Among 10 crystals of space group R-3m that contain sulfur, I look for one with a maximum zone-centre phonon frequency without LO shift of 291.30 cm⁻¹, within 7.00 cm⁻¹, calculating one candidate at a time with LDA in SIESTA.

From earlier calculations, the candidates have the following values of mean nearest-neighbour distance.

| candidate | mean nearest-neighbour distance (Å) |
|---|---|
| CdPbS2 | 2.7550 |
| GaS | 2.3298 |
| TlBiS2 | 2.8982 |
| ZnPbS2 | 2.6383 |
| In2S3 | 2.5703 |
| Bi2Te2S | 3.0010 |
| Ge2SeS | 2.7122 |
| AuIrS2 | 2.3057 |
| Bi2S3 | 2.7830 |
| HgPbS2 | 2.7755 |

The choice follows a trend from earlier results for crystals of space group R-3m that contain sulfur: a larger mean nearest-neighbour distance mostly comes with a lower maximum zone-centre phonon frequency without LO shift.

1. My first calculation is for TlBiS2 and gives 241.90 cm⁻¹.
2. The result falls short, so a crystal with a smaller mean nearest-neighbour distance comes next. For CdPbS2 (2.7550 Å) I get 260.46 cm⁻¹.
3. From the last two results, a straight line gives about 2.5171 Å for the mean nearest-neighbour distance. I take In2S3 (2.5703 Å), the nearest candidate left, and get 290.91 cm⁻¹.

In2S3 meets the target with 290.91 cm⁻¹, after three runs.